The target is a band gap of 3.323 eV for Al2GaN3 (I-4m2), within 0.007 eV, and the setting to be found is the biaxial strain in the (001) plane. All runs use MS2 in GPAW 26.7.0. The structures used here come from an earlier relaxation with PBEsol. Only the settings -3, -2, -1 and 0 % can be used for the calculations.

Starting at 0 %, the calculation gives 3.473 eV. The starting setting sat at the edge of what is available, and the value it produced is too high. That leaves only settings on one side. Running -2 % next gives 3.393 eV. The straight line through the last two points crosses the target at about -3.7 %. Running at -3 %, the closest available setting, gives 3.327 eV. That result is close enough to 3.323 eV, and the search stops.